Among 11 crystals of space group P6_3/mmc, we seek one with a density of 6.81 g/cm³, allowing a deviation of 0.30 g/cm³. Each candidate is calculated separately with LDA, using the unnamed plane-wave code. Before any calculation of the target property, the mean atomic mass of every candidate was already available, as listed below.

| candidate | mean atomic mass (u) |
|---|---|
| K | 39.10 |
| Ti3C2 | 33.52 |
| Ti3AlC2 | 32.43 |
| Cd | 112.41 |
| Nb2AlC | 56.20 |
| As | 74.92 |
| Na | 22.99 |
| InCu2 | 80.64 |
| Ca | 40.08 |
| Ir | 192.22 |
| WS2 | 82.65 |

Among crystals of space group P6_3/mmc, earlier results indicate that a higher mean atomic mass mostly goes with a higher density, so the search was steered by the mean atomic mass of each candidate. For Ca, the first crystal tried, the result is 1.74 g/cm³. Since the value lies below the target, the search moves to a higher mean atomic mass and takes InCu2 (80.64 u), which yields 9.50 g/cm³. Drawing a straight line through the two most recent results places the target near a mean atomic mass of 66.58 u. The nearest remaining candidate is As (74.92 u), which yields 6.87 g/cm³. That result matches the target of 6.81 g/cm³, so this crystal is the one that was sought.